### Finding the biaxial strain in the (001) plane that gives Mg3ZnO4 (Cmmm) a chosen minimum direct gap

Target: a minimum direct gap of 5.46 eV for Mg3ZnO4 (Cmmm), within 0.02 eV. The setting to vary is the biaxial strain in the (001) plane. All runs use HSE06@PBE in GPAW. Relaxation of the structures was done first, with PBEsol. Only -3, -2, -1 and 0 % can be used. Other settings are not available for runs.

First run: at 0 %, the value is 5.36 eV. The first run used the setting at one end of the range. Its value was too low. Only settings on one side remain. The next run uses -1 %. It gives 5.47 eV. This lies within the tolerance. The search took two runs.